The workflow varies the biaxial strain in its plane for Ca2FeClO3 (single layer). It stops when the calculated maximum atomic spin moment is within 0.01 μB of 3.61 μB. All runs use PW91 in SIESTA 5.4.2. PBE was used for an earlier relaxation of the crystal structures. Only the settings -2, -1, 0, +1 and +2 % are available for runs.

The first run is at 0 %. It gives 3.55 μB.
The first value falls short of the target. To find the direction, a second run is made at +1 %. Its result is 3.61 μB.
The result is close enough to the target. The search finishes after two runs.